## Which pressure gives LiGaSiO4 (C2/m) the band gap we want?

I want the band gap of LiGaSiO4 (C2/m) to come to 6.89 eV, within 0.04 eV, and I search for the pressure that achieves this with PBE0@PBE calculations in GPAW. Before these calculations, I relaxed the crystal structures with a different method, PBEsol. You can choose among 0, 4, 8 and 12 GPa, since these are the settings at which runs can be done.

At 0 GPa, the first result is 6.16 eV. Too low on the first run, at a setting that cannot be pushed further: so the remaining candidates all lie on one side. The next run uses 8 GPa and gives 6.68 eV.

By a straight line through the two most recent points, the target lies at about 11.2 GPa. At 12 GPa, the closest setting I can use, I get 6.91 eV. The result lies within the tolerance, so I am done after three runs.